## Finding the biaxial strain in the (001) plane that gives MnFeCoNi (P2/m) a target maximum atomic spin moment

The question here is at which biaxial strain in the (001) plane the maximum atomic spin moment of MnFeCoNi (P2/m) reaches 2.051 μB, within 0.008 μB. We answer it with PBE calculations in Quantum ESPRESSO. Runs can be done at -2.25, -1.5, -0.75 and 0 %, but not at any setting in between or beyond.

A first calculation at 0 % yields 2.212 μB. The first run used the setting at one end of the range, and its value came out too high. That leaves only settings on one side, so the next run uses −0.75 %. It gives 2.160 μB. A linear estimate from the last two runs points to about −2.32 %. We use −2.25 %, the nearest setting we can run, and obtain 2.047 μB. This result is close enough, so no further runs are needed.